# A crystal with a given effective hole mass among crystals that contain nitrogen

We search 11 crystals that contain nitrogen for an effective hole mass of 0.33 mₑ, within 0.02 mₑ. Each candidate is calculated in turn with PW91 in SIESTA 5.4.2. Before these calculations, all structures had been relaxed with PBEsol.

The band gap of each candidate is known from earlier calculations:

```
candidate         band gap (eV)
Ga2InN3 (P3m1)            0.420
SiGe4SnN8 (R3m)           1.542
GaInB2N4 (I-4)            2.847
Sc2Al3Ga2N7 (Cm)          2.064
ScAlN2 (R-3m)             0.749
Ca3AsN (Pnma)             0.909
ScGaN2 (R-3m)             1.437
Sc2AlGaN4 (R3m)           0.718
YSc2InN4 (Cmme)           0.700
Sc2Al3In2N7 (Cm)          2.302
AlB2PN2 (Cm)              1.016
```

Earlier results for crystals that contain nitrogen show that those with a larger band gap mostly have a larger effective hole mass. This guides the choice. A first calculation on ScAlN2 gives 0.48 mₑ. The value is above the target, so we pick a smaller band gap. Ga2InN3 has 0.420 eV and gives 0.34 mₑ. This crystal is the one that was looked for.